We look for the biaxial strain in the (001) plane that brings the mean nearest-neighbour distance of BaCu2SnSe4 (Ama2) to 2.5850 Å. A deviation of 0.0008 Å is allowed. The method is PBE, in VASP. The choice of setting is limited to -3, -2, -1 and 0 %.

At -3 %, the first run gives 2.5788 Å. The current value is too low. Physics tells us that stretching a crystal usually moves its atoms apart. This points to -1 %, which gives 2.5897 Å. The last two runs give a straight line. It reaches the target at about -1.9 %. We run at -2 %, the nearest setting, and get 2.5846 Å. The value lies within the tolerance, so we stop.